## Screening crystals of space group R3m to match a target volume per atom

In this example we had 12 crystals of space group R3m and wanted to find one with a volume per atom of 14.552 Å³, within 0.800 Å³. We calculated the volume per atom with PBE in the unnamed plane-wave code, one candidate at a time.

To guide the search, we used the mean atomic mass, which was already known for all candidates. The table below gives it.

| candidate | mean atomic mass (u) |
|---|---|
| CdTeSe3 | 95.4 |
| Y3ScO6 | 40.8 |
| GaAsSe3 | 76.3 |
| GeSbTe3 | 115.4 |
| H3ClO | 10.9 |
| Hf4O7 | 75.1 |
| CdSe | 95.7 |
| SiB6 | 13.3 |
| Si5C3 | 22.1 |
| Ge2Se | 74.7 |
| Ba2F | 97.9 |
| CoO | 37.5 |

Our choice was guided by earlier results for crystals of space group R3m. In those, a higher mean atomic mass had mostly come with a larger volume per atom. The first candidate was Ba2F, and its volume per atom came out as 49.451 Å³. We were above the target. Following the rule of thumb, we tried H3ClO, whose mean atomic mass of 10.9 u is lower. The result was 14.217 Å³. The value lay within the tolerance, so this crystal was the one, and the search was complete after two runs.